# ZnSnSb2 (I-42d): finding the pressure that gives the wanted mean nearest-neighbour distance

Goal for ZnSnSb2 (I-42d): find the pressure that gives a mean nearest-neighbour distance of 2.6101 Å, to within 0.0030 Å. Runs are done in VASP 6.6.1 at the SCAN level. Runs can be done only at 0, 1, 2 and 4 GPa.

Starting at 0 GPa, the calculation gives 2.6755 Å. Pressure usually brings the atoms closer together. With the value too high, that points to 1 GPa as the next setting. Result: 2.6579 Å.

Straight-line estimate: 3.7 GPa. The run at 4 GPa, nearest to it, yields 2.6101 Å. That is within the tolerance of the target, so the search stops here.